### Finding the biaxial strain in the (110) plane that gives NiO (rock salt) a target mean nearest-neighbour distance

The aim of this search is to find the biaxial strain in the (110) plane at which the mean nearest-neighbour distance of NiO (rock salt) reaches 2.087 Å, within 0.003 Å. Each run is a PBE calculation in VASP. Only the settings -3, -2, -1 and 0 % can be computed.

A first run is made at 0 %. It gives 2.107 Å. So far the value is too high. It is known that stretching a crystal usually moves its atoms apart, and this points to -2 % as the next setting. The run there returns 2.065 Å. A straight line through the last two runs reaches the target at about -1.0 %. The nearest available setting is -1 %, which gives 2.086 Å. This value matches 2.087 Å within the tolerance, which ends the search.